Among 8 crystals of space group R3m that contain nitrogen, the aim is to find one with an elastic constant C44 of 54 GPa, within 2 GPa, by calculating the elastic constant C44 with PBE in CP2K for one candidate after another. The volume per atom of each candidate is known from earlier calculations and is listed below.

| candidate | volume per atom (Å³) |
|---|---|
| B2PN | 8.87 |
| ZnSiN2 | 10.85 |
| ZnGeN2 | 12.13 |
| Al4AsP2N | 18.81 |
| YGaN2 | 15.27 |
| MgGeN2 | 12.55 |
| In4AsP2N | 24.74 |
| MgSnN2 | 14.81 |

Since earlier results for crystals of space group R3m that contain nitrogen show a larger volume per atom mostly going with a lower elastic constant C44, the candidates are chosen accordingly.

Calculated first, MgSnN2 gives 45 GPa. Too low a result calls for a smaller volume per atom, and MgGeN2, with 12.55 Å³, gives 54 GPa. Since this is within the tolerance of the target value, this crystal is the one that was looked for, found after two runs.